The question is which of 15 crystals that contain calcium reaches an elastic constant C44 of 18 GPa, with a tolerance of 2 GPa. MACE-MPA-0 calculations in MACE test one candidate at a time. The following values of formation energy for the candidates come from earlier calculations.

```
candidate   structure  formation energy (eV/atom)
Sr2CaSe3        P-3m1                       -2.06
Ca4BiAsO         I4mm                       -1.66
Ca2GaAuO4      P4/mmm                       -1.83
BaCa2PbS       P4/mmm                       -1.01
BaCaSn2O6       Fm-3m                       -2.27
Ca8ZnSnO10       R-3m                       -2.70
BaCaSn2O6      P4/mmm                       -2.28
CaMgSi2O6         R-3                       -2.92
CaCu2SnSe4        I-4                       -0.63
CaMg9Fe2       P6/mmm                        0.15
CaAg4Sb2         R-3m                       -0.28
CaZn2Cd3O6       P3m1                       -1.54
CaMgPt6O8        Pm-3                       -1.08
CaGe2            R-3m                       -0.47
CaTiSO2        P4/mmm                       -2.55
```

Earlier results for crystals that contain calcium link formation energy and elastic constant C44: where the formation energy is higher, the elastic constant C44 is mostly lower. This rule guides the search.

Calculated first, CaGe2 gives an elastic constant C44 of 37 GPa.

That is too high, so a crystal with a higher formation energy comes next: CaMg9Fe2, with 0.15 eV/atom. It gives 19 GPa.

This crystal is the one that was looked for, so the search ends here.